Searching among crystals of space group R3m that contain arsenic for a chosen elastic constant C33

This section searches 9 crystals of space group R3m that contain arsenic for one with an elastic constant C33 of 113.2 GPa, to within 3.0 GPa. Candidates are calculated one at a time with SevenNet-0+D3(BJ) in SevenNet 0.13.0. The following table collects the volume per atom of every candidate, taken from earlier calculations.

| candidate | volume per atom (Å³) |
|---|---|
| GaAlAs2 | 22.8 |
| NaBiAsBr | 27.9 |
| Al2AsP | 21.5 |
| AlGa4As4P | 22.3 |
| GaInAs2 | 25.7 |
| Sb2As2Te5Se | 28.3 |
| SiPbAs2 | 26.8 |
| LuTlAsCl | 27.4 |
| AlGa4As5 | 22.9 |

Earlier results for crystals of space group R3m that contain arsenic indicate that a larger volume per atom mostly goes together with a lower elastic constant C33. The choice of candidates was based on this.

The search begins with GaAlAs2, for which the calculation gives 119.4 GPa.

This is too high, so a crystal with a larger volume per atom is tried next: GaInAs2, whose volume per atom is 25.7 Å³. It gives 90.4 GPa.

A linear estimate from the two most recent results places the target near a volume per atom of 23.4 Å³. Among the crystals left, AlGa4As5, with 22.9 Å³, is closest and yields 111.7 GPa.

The result agrees with the target of 113.2 GPa within the tolerance, and the search among the crystals ends here.